We searched 10 films with (010) faces that contain oxygen for a surface energy of 2.44 J/m² within 0.08 J/m², calculating one candidate at a time with PBEsol in GPAW 26.7.0.

From earlier calculations, the candidates have the following mean nearest-neighbour distances:

```
candidate     crystal structure    film  mean nearest-neighbour distance (Å)
Y2Si2O7(010)             P2_1/c   5.4 Å                                1.738
ZrGeO4(010)                Cmmm   6.7 Å                                1.912
GeSnO4(010)              P2_1/c   4.6 Å                                1.881
TaVO5(010)               P2_1/m   9.3 Å                                1.788
HfGeN2O(010)                 Cc  12.3 Å                                1.832
TaNO(010)                P2_1/c   7.5 Å                                1.966
NaNO2(010)                 Imm2   5.4 Å                                1.520
ZrO2(010)                P2_1/c   5.2 Å                                1.965
TiO2(010)                P2_1/c   7.3 Å                                1.837
PbCO3(010)                 Pnma   5.2 Å                                1.500
```

Among films with (010) faces that contain oxygen, a larger mean nearest-neighbour distance has mostly gone with a higher surface energy in earlier results. The choice follows this. For TaVO5(010), the first candidate, the result is 0.73 J/m². Since the value is too low, we pick TaNO(010) with its larger mean nearest-neighbour distance (1.966 Å) and obtain 3.32 J/m². The last two results, joined by a straight line, suggest a mean nearest-neighbour distance of roughly 1.906 Å. The remaining candidate nearest to it, ZrGeO4(010) at 1.912 Å, yields 0.92 J/m². A straight line through the last two results puts the target at a mean nearest-neighbour distance of about 1.946 Å. Closest among those left is ZrO2(010) (1.965 Å), which gives 2.43 J/m². The target, 2.44 J/m², is met within tolerance, so the search ends with this crystal after four runs.